Out of 11 crystals of two elements, the goal is one with a density of 9.4 g/cm³, within 0.2 g/cm³. Candidates are calculated one after another with r2SCAN in the unnamed code.

The mean atomic mass of each candidate, known in advance, is listed here.

| candidate | structure | mean atomic mass (u) |
|---|---|---|
| Sn2O | rutile | 84.47 |
| ZrB | NiAs type | 51.02 |
| Ti3C2 | P-3m1 | 33.52 |
| Si3Ge | P-4m2 | 39.22 |
| WSe2 | Fm-3m | 113.93 |
| SnF3 | Fm-3m | 43.93 |
| Os2C | P6/mmm | 130.82 |
| KCl | CsCl type | 37.27 |
| TiSi2 | Fddd | 34.68 |
| YRh2 | cubic Laves | 98.24 |
| AgCl | rock salt | 71.66 |

Among crystals of two elements, a higher mean atomic mass has mostly gone together with a higher density in earlier results, and we can use that to pick candidates.

Starting with TiSi2, the result is 4.1 g/cm³.

To bring the value up, the next candidate needs a higher mean atomic mass. That is AgCl, with 71.66 u, which gives 5.6 g/cm³.

The result is below the target, so I moved to a crystal with a higher mean atomic mass, namely YRh2 (98.24 u). That gives 9.3 g/cm³.

So this crystal is the one, found after three runs.